ZrH (P4_2/mmc): control of the mean nearest-neighbour distance by variation of the pressure

For ZrH (P4_2/mmc), the pressure is sought at which a mean nearest-neighbour distance of 2.039 Å is obtained, with a tolerance of 0.003 Å. All runs were carried out with r2SCAN in VASP 6.6.1. The settings accessible to the calculations are restricted to 0, 3, 6 and 12 GPa.

The initial run is performed at 0 GPa and gives 2.045 Å.

It is known that pressure usually brings the atoms closer together. With the value so far too high, 3 GPa was therefore calculated next, giving 2.028 Å. The results for 0 GPa and 3 GPa, two adjacent settings, lie on either side of 2.039 Å, and both lie outside the tolerance. 0 GPa gives the closest value, 2.045 Å. A linear estimate between the two results places the target at about 1.1 GPa.